# Searching crystals of four elements for a target shear modulus

Among 11 crystals of four elements, I look for a shear modulus of 33 GPa within 3 GPa. Each candidate is calculated in turn with MACE-MPA-0 in MACE 0.3.16. From earlier calculations, I have the following values of formation energy for the candidates.

| candidate | formation energy (eV/atom) |
|---|---|
| K3TaSb2O9 (Cmmm) | −2.0523 |
| SrEuTeSe (R3m) | −1.8880 |
| Ca8Bi3SbO2 (Amm2) | −1.5781 |
| AlGa3P2N2 (Cm) | −0.3863 |
| AlGaInP3 (Pm) | −0.4130 |
| BaCaZr2O6 (Cmcm) | −3.3537 |
| GaCuPtAs (P3m1) | −0.2792 |
| LaYGe2O7 (C2) | −2.7616 |
| In2Ag2Te3Se (Fmm2) | −0.3437 |
| Ba2ZrTiO6 (Fm-3m) | −3.3024 |
| TiCdB2O6 (R-3) | −2.5143 |

Among crystals of four elements, a higher formation energy has mostly gone with a lower shear modulus in earlier results, and I rely on this to choose among the candidates.

I begin with TiCdB2O6 and find a shear modulus of 59 GPa. The value lies above the target, so I select Ca8Bi3SbO2, with a higher formation energy of −1.5781 eV/atom. I find 32 GPa. This crystal is the one sought, as its value is close enough to 33 GPa to meet the tolerance.